The task is to find, among 9 crystals that contain magnesium, the one with a shear modulus of 32.4 GPa within 2.0 GPa. Calculations with SevenNet-l3i5+D3(BJ) in SevenNet treat the candidates one by one.

The table below lists the volume per atom for each candidate, taken from earlier calculations.

```
candidate	structure	volume per atom (Å³)
Mg3ZnCd2Se3S3	P31m	24.441
MgZnSi2O6	Pmc2_1	8.316
Mg4SiGe3N8	P1	11.508
CaMg2As2	P-3m1	22.667
Mg3Zn2O5	R-3m	9.574
MgTiO3	C2/m	10.463
MgZnCdO3	P2_1/m	10.844
Mg4CdO5	Immm	10.241
CaMgH4O4	C2/m	9.305
```

Earlier results for crystals that contain magnesium show that those with a larger volume per atom mostly have a lower shear modulus. This guides the choice of candidates. The first result, for Mg3Zn2O5, is 86.1 GPa. The result exceeds the target. The search moves to a larger volume per atom and takes CaMg2As2 (22.667 Å³), which gives 32.5 GPa. With this match, the search concludes after two runs.